**Which of the crystals of three elements has the wanted volume per atom**

Target: a volume per atom of 42.12 Å³, within 0.50 Å³. The candidates are 12 crystals of three elements. We run PBE calculations in GPAW 26.7.0, one crystal after another.

Known values of mean atomic mass for the candidates:

| candidate | structure | mean atomic mass (u) |
|---|---|---|
| ZnNi3N | Pm-3m | 51.1 |
| Mg2AgGe | F-43m | 57.3 |
| Ba3PbTe4 | Pm-3m | 141.2 |
| LaIrSi3 | I4mm | 83.1 |
| Pd4SiGe3 | Pm | 84.0 |
| LuIn2Si | P4/mmm | 108.2 |
| CuAgS | Cmcm | 67.8 |
| Nb4AsP3 | Cc | 67.4 |
| AlCuMo2 | P4/mmm | 70.6 |
| P2TeO8 | Pnnm | 28.9 |
| CaPd2P2 | I4/mmm | 63.0 |
| MgTiO3 | R-3 | 24.0 |

Earlier results for crystals of three elements show a trend. Those with a higher mean atomic mass mostly have a larger volume per atom. We use this to guide the choice.

First up is Nb4AsP3, with a volume per atom of 16.39 Å³.

Since the value is too low, we look for a higher mean atomic mass. Ba3PbTe4 has 141.2 u. It gives 42.34 Å³.

This crystal meets the target of 42.12 Å³ within the tolerance. We stop here, after two runs.